## Screening of films that contain cadmium for a prescribed ionisation energy

Among 13 films that contain cadmium, one with an ionisation energy of 5.867 eV within 0.040 eV is searched for. Each candidate is calculated in turn with PBEsol using SIESTA.

Earlier calculations give the following values of band gap for the candidates.

| candidate | crystal structure | film | band gap (eV) |
|---|---|---|---|
| CdPdO2(110) | Pmna | 7.0 Å | 0.366 |
| MgCd2S3(11-20) | P3m1 | 8.2 Å | 2.310 |
| CdGeN2(11-20) | P3m1 | 4.9 Å | 0.273 |
| MgCdSe2(11-20) | P3m1 | 6.5 Å | 2.313 |
| MgCdS2(11-20) | P3m1 | 6.2 Å | 2.721 |
| Mg2Cd3Te5(11-20) | R3m | 4.6 Å | 2.571 |
| MgCd2O3(10-10) | P-3m1 | 5.6 Å | 0.721 |
| CdHgS2(11-20) | P3m1 | 8.3 Å | 1.603 |
| MgZnCdO3(11-20) | P3m1 | 4.6 Å | 1.142 |
| ZnCdSeS(11-20) | R3m | 4.1 Å | 2.586 |
| ZnCdSe2(11-20) | R3m | 6.2 Å | 1.900 |
| CdHg4S5(11-20) | R3m | 6.2 Å | 1.382 |
| CdSnTeSe(11-20) | R3m | 6.4 Å | 1.382 |

In choosing among the candidates, use is made of the observation that, for films that contain cadmium, a larger band gap mostly goes with a higher ionisation energy.

1. CdSnTeSe(11-20) is calculated first, giving 4.889 eV.
2. The result is too low. MgCdS2(11-20), whose band gap is larger at 2.721 eV, follows and gives 6.098 eV.
3. A straight line through the last two results puts the target at a band gap of about 2.465 eV. Mg2Cd3Te5(11-20) comes nearest among those left (2.571 eV) and gives 5.633 eV.
4. From a straight line through the two latest results, a band gap of about 2.646 eV is expected. Of the remaining crystals, ZnCdSeS(11-20) (2.586 eV) is nearest, giving 5.859 eV.

This matches 5.867 eV within the tolerance, so the search is concluded with this crystal.